## Tuning the biaxial strain in the (0001) plane to reach a chosen band gap for Li2NbBiO6 (R-3)

Using PBEsol in VASP 6.6.1, we searched for the biaxial strain in the (0001) plane at which the band gap of Li2NbBiO6 (R-3) equalled 1.448 eV within 0.005 eV. The available settings were 0, +0.8, +1.6 and +2.4 %, and no calculations were made between or beyond them.

At 0 %, the first calculation gave 1.457 eV.

With the first run at the end of the available range and its result too high, every remaining candidate lay on one side. We took +0.8 % next and obtained 1.432 eV.

The settings 0 % and +0.8 % were neighbours, and the target of 1.448 eV lay between their results. Neither result fell within the tolerance, so the search ended without a match. The closer of the two was 0 %, with 1.457 eV. A straight line between the two results reached the target at about +0.29 %.